The question is at which biaxial strain in the (001) plane the Fermi velocity of Nb (bcc) reaches 5.451 ×10⁵ m/s, within 0.008 ×10⁵ m/s. We answer it with AM05 calculations in SIESTA. The structures used here were first relaxed with r2SCAN. The tabulated values were then calculated on those fixed structures. For this question, the choice is limited to -3, -1.5, 0, +1.5 and +3 %, since those are the only settings at which runs are possible.

The first run, at 0 %, gives 5.643 ×10⁵ m/s.
That is too high, and a single run does not tell us which way to move. A second run at −3 % gives 5.673 ×10⁵ m/s.
Since the last step went the wrong way, we go to the other side, to +1.5 %, and get 5.455 ×10⁵ m/s.
This is acceptably close to the target of 5.451 ×10⁵ m/s, so the search is complete.